**Using biaxial strain in the (110) plane to steer HfN (rock salt) toward a chosen mean nearest-neighbour distance**

This search concerns HfN (rock salt): which biaxial strain in the (110) plane gives a mean nearest-neighbour distance of 2.2074 Å, within 0.0040 Å? Each run is an r2SCAN calculation in the unnamed code. Only the settings -3.6, -2.4, -1.2 and 0 % are available, so the search is limited to these values.

Run one is at 0 %. It gives 2.2628 Å.

Our value is too high, and stretching a crystal usually moves its atoms apart. The search therefore moves to -1.2 %, where we get 2.2356 Å.

From the last two runs, a linear estimate points to -2.4 %. Rounding to the nearest available setting, we run at -2.4 % and obtain 2.2085 Å.

The result matches the target within the tolerance, so we stop here.

For reference, here are all the runs from this search, in the order they were carried out:

```
strain (%)  mean nearest-neighbour distance (Å)
0                                        2.2628
-1.2                                     2.2356
-2.4                                     2.2085
```